The question was which of 11 crystals of space group I2_12_12_1 had a Young's modulus of 126.53 GPa, within 3.00 GPa. The Young's modulus was calculated for one candidate at a time with PET-OMat-S in UPET. The mean nearest-neighbour distance of each candidate, known from earlier calculations, was as follows.

```
candidate  mean nearest-neighbour distance (Å)
MgSiSbAs                                 2.522
MgSnAsP                                  2.581
MgSiAsP                                  2.375
GeSn2Pb                                  2.785
InAgAsCl                                 2.587
MgSnSbP                                  2.648
SiGe                                     2.401
CoNi5CuPt                                2.486
MgSnBiP                                  2.662
AlGaBiAs                                 2.576
SiSn                                     2.524
```

Earlier results for crystals of space group I2_12_12_1 showed that those with a larger mean nearest-neighbour distance mostly had a lower Young's modulus, and this guided the choice of candidates.

1. SiSn was calculated first. Its Young's modulus was 82.73 GPa.
2. The result was too low, so a crystal with a smaller mean nearest-neighbour distance was taken next: SiGe, whose mean nearest-neighbour distance is 2.401 Å. It gave 126.44 GPa.

The crystal therefore met the requirement, and the search stopped here.